### Setting the mean nearest-neighbour distance of Al2In2S3O3 (R3) by adjusting the pressure

Target: a mean nearest-neighbour distance of 2.1155 Å for Al2In2S3O3 (R3), within 0.0040 Å. The pressure is varied in PBE runs with VASP. Calculations can be done at 0, 5, 10 and 15 GPa and at no other settings.

The first run, at 0 GPa, gives 2.1720 Å.

The current result is too high. This points to 10 GPa, because pressure usually brings the atoms closer together, and the run at 10 GPa gives 2.1177 Å. The target, 2.1155 Å, is reached within tolerance, so the search ends here after two runs.